# Choosing the share of Pb replaced by Cd at which PbSe (rock salt) attains a required maximum zone-centre vibration frequency

We want the share of Pb replaced by Cd at which PbSe (rock salt) has a maximum zone-centre vibration frequency of 101.2 cm⁻¹, within 4.0 cm⁻¹. To find it, runs are made with HSEsol in the unnamed code. A run may be requested at 0, 25, 50, 75 and 100 %, but not at any other setting.

At 0 %, the starting point, the result is 80.8 cm⁻¹. With the first run already at an end of the range and its value too low, there was just one direction left to go. Moving that way to 25 % gave 103.4 cm⁻¹. The value lies inside the tolerance, so the search finishes with two runs.